MgSnN2 (P3m1): solving for the biaxial strain in the (11-20) plane at a given density

We want the biaxial strain in the (11-20) plane at which MgSnN2 (P3m1) has a density of 4.805 g/cm³, to within 0.010 g/cm³. The runs use WC in SIESTA. The available settings are -1.6, -0.8, 0, +0.8 and +1.6 %. There are no runs at any other setting.

At 0 %, the result is 4.913 g/cm³. Current value: too high. The physics says that stretching a crystal usually lowers its density, so the next setting is +0.8 %, and it yields 4.862 g/cm³. On a straight line through the last two results, the target sits at about +1.69 %. At +1.6 %, the nearest setting, we get 4.812 g/cm³. That is close enough to 4.805 g/cm³, within the tolerance, so the search ends after three runs.